Among 12 crystals that contain ruthenium, we look for one with a density of states near the Fermi level of 0.701 states/eV per atom within 0.040 states/eV per atom. The density of states near the Fermi level is calculated for one candidate at a time with vdW-DF-cx in SIESTA. The geometries used here come from an earlier relaxation with PBE.

For all candidates, the mean atomic mass is known in advance, as listed below.

| candidate | mean atomic mass (u) |
|---|---|
| Ru2AsP (Pmc2_1) | 77.01 |
| KLaRu2S6 (P4/mmm) | 57.25 |
| NiRu2 (CdI2 type) | 86.94 |
| Al2NiRu (P4/mmm) | 53.43 |
| SrRuO3 (cubic perovskite) | 47.34 |
| Co2NiRu3 (P-3m1) | 79.96 |
| PtRu2 (CdI2 type) | 132.41 |
| CoRu2 (CdI2 type) | 87.02 |
| La2VRuO6 (P4/mmm) | 52.58 |
| Ba2VRuO6 (P4/mmm) | 52.27 |
| Sr2RuSnO6 (I4/m) | 49.10 |
| RuBiO3 (R3c) | 71.61 |

We rely on a trend found in earlier results for crystals that contain ruthenium. A higher mean atomic mass there mostly comes with a higher density of states near the Fermi level. This trend informs which candidate to try. The first calculation, for NiRu2, gives 1.432 states/eV per atom. The value lies above the target. The next choice is SrRuO3, with a lower mean atomic mass of 47.34 u. It gives 0.565 states/eV per atom. The last two results, joined by a straight line, point to a mean atomic mass of about 53.55 u. Al2NiRu is nearest among those left (53.43 u) and gives 0.350 states/eV per atom. The result for Al2NiRu moved away from the target, against the rule of thumb. The mean atomic mass is therefore not all that counts. Since the value is too low, RuBiO3 is taken next for its higher mean atomic mass of 71.61 u. The result is 0.676 states/eV per atom. The result agrees with the target of 0.701 states/eV per atom within the tolerance. This crystal is the one looked for.